Among 13 crystals that contain strontium, we look for one whose Debye temperature equals 372.08 K to within 10.00 K. The Debye temperature is calculated with optB88-vdW in SIESTA 5.4.2, one candidate after another. The following table summarises the volume per atom for all candidates, as obtained in earlier calculations.

```
candidate         structure  volume per atom (Å³)
SrPbF4                 R-3m                  16.8
SrCuO2               P4/mmm                  13.6
SrTaO3     cubic perovskite                  13.3
BaSrF4                 R-3m                  17.9
Sr2NF                  R-3m                  18.9
SrF2               fluorite                  16.5
SrO             zinc blende                  21.9
K2SrSb2O7            I4/mmm                  14.9
SrZnO2               P4/mmm                  14.2
SrO                P6_3/mmc                  20.5
Sr3SnO                Pm-3m                  27.2
SrYPb6                Fm-3m                  30.8
SrO               rock salt                  17.3
```

Since earlier results for crystals that contain strontium mostly pair a larger volume per atom with a lower Debye temperature, we can use the volume per atom to steer the search among these candidates. The first candidate is SrZnO2, and the calculation gives a Debye temperature of 446.89 K. As the last result is too high, we pick BaSrF4, whose volume per atom of 17.9 Å³ is larger, and find 325.50 K. By a linear estimate from the last two results, the target should lie at a volume per atom of about 16.5 Å³. The candidate left that comes nearest is SrF2, with 16.5 Å³, and its result is 371.36 K. That falls within the tolerance, so the search ends here with this crystal after three runs.